# Selecting crystals that contain antimony by effective electron mass

Which of 13 crystals that contain antimony has an effective electron mass of 0.308 mₑ, within 0.030 mₑ? The effective electron mass is calculated with WC in GPAW, one candidate at a time. Before these calculations, all structures had been relaxed with PBE.

The following values of band gap come from earlier calculations on the candidates.

\begin{tabular}{lrr}
\hline
candidate & structure & band gap (eV) \\
\hline
In3SbS4 & I-43m & 0.551 \\
Al2InSbAs2 & Cm & 0.515 \\
HgSbAsO6 & P312 & 0.455 \\
AlGaBSb3 & C222\_1 & 0.459 \\
KV2SbO8 & R-3 & 2.520 \\
BiSbTe2Se & Cm & 0.331 \\
BiSbO4 & Cmmm & 0.762 \\
LuSbO4 & P2\_12\_12 & 1.450 \\
AlGaSbP & I2\_12\_12\_1 & 0.348 \\
In2TlSbS4 & I-42m & 0.611 \\
KSbN2O8 & R-3 & 2.097 \\
Ga8SbP7 & Cm & 0.375 \\
Li2NbSbO6 & R-3 & 2.634 \\
\hline
\end{tabular}

Earlier results for crystals that contain antimony show that those with a larger band gap mostly have a larger effective electron mass. This trend guides the choice of candidates, and it applies only to crystals that contain antimony.

A first calculation for In2TlSbS4 yields 0.351 mₑ.

The result exceeds the target. Next is In3SbS4, whose band gap is smaller at 0.551 eV, and it gives 0.325 mₑ.

Target reached: In3SbS4 gives 0.325 mₑ, after two runs in total.